PBEsol calculations in GPAW are used to find the strain along [100] under uniaxial stress at which the mean nearest-neighbour distance of Fe3NiP4 (Pm) equals 2.2042 Å to within 0.0010 Å. Runs are available at -1.5, 0, +1.5 and +3 % and at no other settings.

The search opens with a run at -1.5 %, which gives 2.1973 Å. The value obtained so far is too low. Since stretching a crystal usually moves its atoms apart, the next run uses +1.5 %, which gives 2.2119 Å. Fitting a straight line through the last two runs, we expect the target near -0.1 %. The closest setting available is 0 %, and there the result is 2.2046 Å. With this result inside the tolerance, we stop after three runs.

All runs discussed so far are collected in the following table, in the order they were carried out.

| strain (%) | mean nearest-neighbour distance (Å) |
|---|---|
| -1.5 | 2.1973 |
| 1.5 | 2.2119 |
| 0 | 2.2046 |